At which biaxial strain in the (001) plane does ZnCu2GeTe4 (I-42m) have a density of 6.212 g/cm³, to within 0.005 g/cm³? We address this with LDA calculations in GPAW. Only the settings 0, +0.8, +1.6 and +2.4 % were available for the runs.

The first run, at 0 %, gives 6.285 g/cm³.

The value obtained so far is too high. Since stretching a crystal usually lowers its density, the search moves to +1.6 %. This run gives 6.211 g/cm³. This value meets the target of 6.212 g/cm³ within the tolerance. The search is complete.